## Finding the biaxial strain in the (0001) plane that gives Ga3InO6 (R3) a chosen band gap

We want the band gap of Ga3InO6 (R3) to equal 2.10 eV, within 0.03 eV. The setting we vary is the biaxial strain in the (0001) plane. Each run is a PBEsol calculation in VASP. Only the following settings can be chosen for a run: -1.2, 0, +1.2 and +2.4 %.

At +1.2 %, the first calculation yields 1.92 eV. The value falls short of the target. To learn which way to go, we need another point. At +2.4 % we obtain 1.72 eV. Let us use a straight line through the last two results. It suggests about +0.1 %. The closest setting we can run is 0 %. The result there is 2.10 eV. We have hit the target within the tolerance. The search is over.